To identify which of 8 crystals of space group R-3m had a c-axis lattice thermal conductivity at 300 K of 4.9 W/(m K) within 0.1 W/(m K), the candidates were calculated individually with PET-OMat-S in UPET.

The mean atomic mass of each candidate was already known and is listed in the following table.

| candidate | mean atomic mass (u) |
|---|---|
| K4BeAs2 | 45.04 |
| KLaS2 | 60.53 |
| NaInO2 | 42.45 |
| NaInSe2 | 73.94 |
| KYS2 | 48.03 |
| Mg2SeS | 39.91 |
| KLaO2 | 52.50 |
| NaInS2 | 50.48 |

In earlier results for crystals of space group R-3m, crystals whose mean atomic mass was higher mostly had a lower c-axis lattice thermal conductivity at 300 K. Candidates were chosen with this in mind. NaInSe2 was calculated first, and its c-axis lattice thermal conductivity at 300 K was found to be 0.8 W/(m K). The value lay below the target, so the search moved to a lower mean atomic mass. For NaInO2, with 42.45 u, the calculation gave 3.6 W/(m K). As the value fell short of the target, the next candidate was Mg2SeS, whose mean atomic mass was lower at 39.91 u. The result was 4.9 W/(m K). This crystal satisfied the requirement of 4.9 W/(m K), and the search closed after three runs.